Searching crystals of three elements for a set elastic constant C33

Which of 13 crystals of three elements had an elastic constant C33 of 78.46 GPa, within 10.00 GPa? We calculated one candidate after another with MACE-MPA-0 in MACE. Values of volume per atom for all candidates were already available from earlier calculations:

| candidate | structure | volume per atom (Å³) |
|---|---|---|
| GaIn4Sb5 | R3m | 34.85 |
| LiTiO2 | R-3m | 9.38 |
| Mn3Ga2Co3 | R-3m | 12.44 |
| MgZnO2 | P-6m2 | 11.54 |
| Co4Ni5Pd | P4/m | 11.59 |
| In4Co3Au | P3m1 | 18.46 |
| MgGeN2 | P-6m2 | 11.60 |
| HfMoN2 | P-3m1 | 11.27 |
| Cd2AsBr | R-3m | 26.10 |
| HgPbS2 | R-3m | 23.93 |
| W2TeO9 | P-3m1 | 14.20 |
| GaAlAs2 | R3m | 23.50 |
| Ta3VC2 | P6_3/mmc | 13.38 |

In earlier results for crystals of three elements, the elastic constant C33 was mostly lower when the volume per atom was larger. The candidates were chosen with this in mind. We started with GaAlAs2, which gave 136.96 GPa. The value exceeded the target, so we moved to a larger volume per atom and took HgPbS2 (23.93 Å³), which gave 82.94 GPa. This was the crystal the search had been looking for, found after two runs.